### Picking one of the crystals of four elements by its transverse speed of sound

The task is to find, among 10 crystals of four elements, a crystal whose transverse speed of sound is 3.425 km/s to within 0.060 km/s. Each candidate is calculated in turn with r2SCAN, using the unnamed code.

Below you find the mean atomic mass of each candidate, taken as known before the search starts.

```
candidate    structure  mean atomic mass (u)
ScGa2InO6        P-3m1                  39.5
LuGa2InO6        P-3m1                  52.5
WMoSiGe3          Amm2                  87.6
Al3CuP2Te2       P-4m2                  57.7
Sc2Zn4FeGe2     I4/mmm                  61.4
Ti4Ni3PtGe4      P-43m                  71.1
Mn2FeC6N6        P-31m                  21.5
Cu2HgSiTe4       I-42m                 108.3
BaSr3Sb2O         I4mm                  94.2
La2MnCdO6          R-3                  54.1
```

Earlier results for crystals of four elements show that those with a higher mean atomic mass mostly have a lower transverse speed of sound, and we use this to guide the choice of candidates.

We start with Cu2HgSiTe4, whose transverse speed of sound comes out as 1.935 km/s.

That falls short of the target, so we move to La2MnCdO6, which has a lower mean atomic mass of 54.1 u. The calculation gives 2.460 km/s.

Since we are below the target, the next candidate should have a lower mean atomic mass. We choose Mn2FeC6N6, whose mean atomic mass is 21.5 u, and get 3.428 km/s.

The search among the crystals is complete, since this one meets the target of 3.425 km/s.